To find the pressure at which the volume per atom of Sc2GaInO6 (P-6m2) comes to 11.749 Å³ (within 0.020 Å³), I did a series of PBEsol calculations with Quantum ESPRESSO 7.5. Keep in mind that the calculations can only be done at 0, 1.5, 3 and 6 GPa.

The run at 1.5 GPa came first, with 11.795 Å³. With the current value too high, and given that pressure lowers the volume per atom, the sensible next step was 3 GPa. It produced 11.700 Å³. Neither of the adjacent settings 1.5 GPa and 3 GPa gets within the tolerance, although 11.749 Å³ lies between what they give. The best of them is 1.5 GPa, with 11.795 Å³. By linear interpolation the target would be reached at about 2.2 GPa, which is not one of the available settings.